### Which of the crystals that contain titanium has the wanted formation energy

The task is to find a crystal with a formation energy of -2.6334 eV/atom, within 0.0900 eV/atom, among 11 crystals that contain titanium. Calculations run one by one with PBE in VASP 6.6.1.

Each candidate's mean atomic mass is known in advance:

| candidate | mean atomic mass (u) |
|---|---|
| TiNiCu2 (F-43m) | 58.41 |
| ZrTiSi4 (F222) | 41.91 |
| BaSrTiRuO6 (P4/mmm) | 46.99 |
| ZrTiPb2O6 (Cm) | 64.95 |
| TiTa3C4 (Pm-3m) | 79.85 |
| TiVO4 (Cmmm) | 27.13 |
| Ca2TiSbO6 (P4/mmm) | 34.58 |
| Ti4InSbC2 (P-6m2) | 56.51 |
| TiTaMo2 (Heusler) | 105.18 |
| TiSiN (I4_1md) | 29.99 |
| TiAlCoAg (P4mm) | 60.41 |

Among crystals that contain titanium, a higher mean atomic mass mostly goes with a higher formation energy. This is known from earlier results. The search uses it to pick candidates.

Starting candidate: ZrTiSi4, with -0.5263 eV/atom. The value is too high, so the search moves to a lower mean atomic mass. TiVO4 has 27.13 u, and its result is -2.6732 eV/atom. This crystal fits. The search is complete after two runs.